Selecting from crystals that contain lutetium by minimum direct gap

Which of 13 crystals that contain lutetium has a minimum direct gap of 1.773 eV? A deviation of up to 0.100 eV is accepted. The minimum direct gap is computed with LDA in FLEUR MaX-R8.1, for one crystal after another. The crystal structures were relaxed beforehand with PBEsol.

The table below gives the known mean atomic mass of each candidate.

| candidate | structure | mean atomic mass (u) |
|---|---|---|
| LuNbO4 | I4_1/amd | 55 |
| SrLuCuS3 | Cmcm | 70 |
| LuYO3 | P6_3/mmc | 62 |
| RbLuSe2 | R-3m | 105 |
| LuNiP | half-Heusler | 88 |
| LuYO3 | P2_1/m | 62 |
| LuYO3 | R-3c | 62 |
| LuAlO3 | P2_1/m | 50 |
| LuNiSb | half-Heusler | 118 |
| LuGaO3 | R-3 | 59 |
| LuF3 | P-3m1 | 58 |
| Lu2ScInN4 | I-4m2 | 71 |
| Lu2O3 | P6/mmm | 80 |

Among crystals that contain lutetium, a higher mean atomic mass mostly goes with a smaller minimum direct gap. The search uses this to choose the next candidate.

1. Candidate one is LuYO3 (R-3c). It yields 2.973 eV.
2. The value is too high. Lu2O3 is calculated next, because its mean atomic mass of 80 u is higher. The result is 1.907 eV.
3. Fitting a straight line to the last two results gives a mean atomic mass of about 82 u. Of the candidates left, LuNiP is closest, with 88 u. It yields 1.183 eV.

Search outcome: no match. The wanted crystal should have a mean atomic mass between 80 u and 88 u, according to the results and the rule that guided the search. The remaining candidates all lie outside this range. Of the crystals computed, Lu2O3 came closest, with 1.907 eV.